Screening crystals that contain magnesium for a target minimum direct gap

We search 13 crystals that contain magnesium for a minimum direct gap of 6.30 eV, within 0.20 eV. One candidate is calculated at a time, with GLLB-SC in GPAW. Before these calculations, all structures had been relaxed with PBE. The mean atomic mass is already known for each candidate:

```
candidate,structure,mean atomic mass (u)
MgZnO2,R3m,30
Mg5Cd5Se8S2,Cm,69
MgS,rock salt,28
MgZnCd2S4,I-4,55
Mg3Zn2O5,C2/m,28
NaMgAs,P4/nmm,41
MgZnSeS,Pmm2,50
MgCdTe2,R3m,98
MgZn2SnO4,P-42m,42
MgHgSe2,R3m,96
MgZn2O3,Imm2,34
MgHg2SeS2,P3m1,95
Ba2MgB6O12,R-3,26
```

In earlier results for crystals that contain magnesium, the mean atomic mass and the minimum direct gap mostly move in opposite directions. A higher mean atomic mass points to a smaller minimum direct gap. This guides the search.

First candidate: NaMgAs. Result: 2.61 eV.

This falls short. The next candidate, Ba2MgB6O12, has a lower mean atomic mass of 26 u. Its result is 9.29 eV.

Linear estimate: a mean atomic mass of about 33 u. Nearest remaining candidate: MgZn2O3 (34 u). Result: 3.43 eV.

By a straight line through the last two points, the target lies at a mean atomic mass near 30 u. We pick MgZnO2, with 30 u. It gives 3.77 eV.

Too low. We pick a candidate with a lower mean atomic mass, MgS (28 u). The result is 6.17 eV.

This is the crystal the search looked for.